Screening crystals that contain selenium for density

Calculations with vdW-DF3-opt1 in Quantum ESPRESSO determine the density of 12 crystals that contain selenium, one at a time, until one comes to 7.1 g/cm³, within 0.2 g/cm³.

For each candidate, the mean atomic mass is known in advance:

\begin{tabular}{lrr}
\hline
candidate & structure & mean atomic mass (u) \\
\hline
HgSe & P3\_221 & 139.8 \\
Bi2TeSe2 & R3m & 140.7 \\
MgAg2GeSe4 & I-4 & 78.6 \\
Cu3SbSe4 & I-42m & 78.5 \\
LiCdAgSiSe4 & I-4 & 71.4 \\
MgSe & rock salt & 51.6 \\
Pb2TeSe & Pmn2\_1 & 155.2 \\
CdSe & P3\_221 & 95.7 \\
Cd2TeSe & P4/nmm & 107.8 \\
LiAgB2Se4 & I-4 & 56.5 \\
CdSn4Se5 & I4/m & 98.2 \\
Li2AgPSe4 & I-42m & 58.6 \\
\hline
\end{tabular}

For crystals that contain selenium, earlier results link the mean atomic mass to the density: where the mean atomic mass is higher, the density is mostly higher. The choice of candidates follows this.

First, CdSe is calculated: 6.5 g/cm³.

The result falls short of the target. Cd2TeSe, whose mean atomic mass is higher at 107.8 u, follows and gives 7.2 g/cm³.

This is the crystal that was looked for, and the search ends.